We look among 13 crystals that contain silicon for one with a density of 3.727 g/cm³, within 0.300 g/cm³. The candidates are calculated one after the other with PBE, using VASP. For each candidate we already know the mean atomic mass, as listed below.

\begin{tabular}{lrr}
\hline
candidate & structure & mean atomic mass (u) \\
\hline
SiGe2S & P4/mmm & 51.4 \\
Si3Sb2Te & Cmmm & 75.9 \\
TaSi2 & P6\_222 & 79.0 \\
Si2As3 & P6/mmm & 56.2 \\
CoSiGe3 & P6/mmm & 61.0 \\
W3Si & I4/mmm & 144.9 \\
Si7P & P-43m & 28.4 \\
SiGe3O8 & C2/m & 31.2 \\
CoSi2 & Amm2 & 38.4 \\
CaSi2Sb2 & P-3m1 & 68.0 \\
ZrSi2 & P1 & 49.1 \\
Si5N & P3m1 & 25.7 \\
WSi & rock salt & 106.0 \\
\hline
\end{tabular}

Earlier results for crystals that contain silicon show that those with a higher mean atomic mass mostly have a higher density. This guides the choice of the next candidate.

1. First, Si3Sb2Te is calculated, giving 5.029 g/cm³.
2. As the result lies above the target, the next choice is CoSiGe3, with a lower mean atomic mass of 61.0 u. It gives 4.790 g/cm³.
3. That is too high, so the next candidate is a crystal with a lower mean atomic mass: SiGe2S, whose mean atomic mass is 51.4 u. It gives 3.977 g/cm³.

This crystal is therefore the one we were looking for, and no further candidates need checking.